Status of the search among crystals of space group P-3m1 for a wanted Fermi velocity

I have 14 crystals of space group P-3m1 to choose from, and I want one with a Fermi velocity of 3.07 ×10⁵ m/s within 0.20 ×10⁵ m/s. I compute the Fermi velocity for one candidate at a time, with PBEsol in CP2K. Before choosing, I collected the volume per atom of each candidate from earlier calculations, as shown in the following table.

```
candidate  volume per atom (Å³)
SiSn                       27.5
HfTaN2                     11.1
Nb2CN                      10.8
NiCuSb2                    18.5
CrMoC2                      9.3
PdPt2                      14.9
TiTaN2                     10.1
CoNiSe2                    14.6
IrRu                       13.7
AlAuTe2                    24.4
InPdSn2                    24.6
TaNbN2                     10.7
LiNiSn2                    19.8
LiZnSn2                    22.1
```

Earlier results for crystals of space group P-3m1 indicate that the Fermi velocity tends to be higher when the volume per atom is larger, so I chose candidates with this in mind.

Starting with SiSn, I get 4.54 ×10⁵ m/s for the Fermi velocity. The value is above the target. I therefore chose AlAuTe2, with its smaller volume per atom of 24.4 Å³, and got 6.94 ×10⁵ m/s. The result for AlAuTe2 moved away from the target, against the rule of thumb, so the volume per atom is not all that counts. I continue the search. Since the result is too high, I moved to HfTaN2, whose volume per atom is smaller at 11.1 Å³. The result is 4.96 ×10⁵ m/s. Since the result is too high, I moved to CrMoC2, whose volume per atom is smaller at 9.3 Å³. The result is 3.06 ×10⁵ m/s. This is the crystal I was looking for, so the search ends after four runs.